Out of 10 films that contain manganese, we want the one with a maximum atomic spin moment of 4.064 μB, within 0.070 μB. Candidates are calculated in turn with PBEsol, using FLEUR.

Earlier calculations provide the density of states near the Fermi level for every candidate, listed in the following table.

```json
[
  {"candidate": "MnFeNi2(110)", "crystal structure": "Pmmm", "film": "8.1 Å", "DOS within 0.2 eV of the Fermi level (states/eV per atom)": 1.24},
  {"candidate": "MnRh2Sn(110)", "crystal structure": "Heusler", "film": "8.8 Å", "DOS within 0.2 eV of the Fermi level (states/eV per atom)": 0.59},
  {"candidate": "V2MnCo(110)", "crystal structure": "P4/mmm", "film": "4.0 Å", "DOS within 0.2 eV of the Fermi level (states/eV per atom)": 0.96},
  {"candidate": "MgMnS2(001)", "crystal structure": "–", "film": "10 Å, Mn at the surface", "DOS within 0.2 eV of the Fermi level (states/eV per atom)": 0.11},
  {"candidate": "La2MnGa6(111)", "crystal structure": "Fm-3m", "film": "5.1 Å", "DOS within 0.2 eV of the Fermi level (states/eV per atom)": 0.70},
  {"candidate": "MnO(001)", "crystal structure": "–", "film": "11 Å, Mn at the surface", "DOS within 0.2 eV of the Fermi level (states/eV per atom)": 0.43},
  {"candidate": "HfMnAu(001)", "crystal structure": "–", "film": "12 Å, Mn at the surface", "DOS within 0.2 eV of the Fermi level (states/eV per atom)": 0.72},
  {"candidate": "MnCoSn2(110)", "crystal structure": "Heusler", "film": "8.9 Å", "DOS within 0.2 eV of the Fermi level (states/eV per atom)": 0.67},
  {"candidate": "Mn2CoAu(110)", "crystal structure": "P4/mmm", "film": "6.3 Å", "DOS within 0.2 eV of the Fermi level (states/eV per atom)": 0.75},
  {"candidate": "MnFe2Co(110)", "crystal structure": "P4/mmm", "film": "7.8 Å", "DOS within 0.2 eV of the Fermi level (states/eV per atom)": 1.26}
]
```

We can use what is known for films that contain manganese. In earlier results, those with a higher density of states near the Fermi level mostly had a smaller maximum atomic spin moment, so that is how we pick.

First up is V2MnCo(110), which gives 0.000 μB. Below the target, so a lower density of states near the Fermi level is next: MgMnS2(001) with 0.11 states/eV per atom. Result: 4.267 μB. Since that is too high, we choose MnRh2Sn(110), with a higher density of states near the Fermi level of 0.59 states/eV per atom, and obtain 3.882 μB. The linear estimate from the last two results is a density of states near the Fermi level of about 0.36 states/eV per atom. Of those left, MnO(001) is nearest at 0.43 states/eV per atom: 4.034 μB. The search stops with this crystal, since it is the one we were looking for.